### Determination of the volume per atom at which Mg (fcc) attains a target pressure

Target: a pressure of -1.4 GPa (tolerance 0.2 GPa) for Mg (fcc), adjusted through the volume per atom. Method: HSE06, VASP 6.6.1. Calculations are available only at 21.703, 22.155, 22.607, 23.512 and 23.964 Å³.

Starting at 22.607 Å³, the calculation gives 0.6 GPa. The value obtained so far is too high, and a smaller volume means a higher pressure. The search therefore moved to 23.512 Å³, where the result is -0.9 GPa. The last two results, connected by a straight line, meet the target at about 23.81 Å³. At 23.964 Å³, the closest available setting, the result is -1.5 GPa. The result agrees with the target of -1.4 GPa within the tolerance, so no further runs were made.

The complete set of runs, in the order performed, is given in the following table.

| volume per atom (Å³) | pressure (GPa) |
|---|---|
| 22.607 | 0.6 |
| 23.512 | -0.9 |
| 23.964 | -1.5 |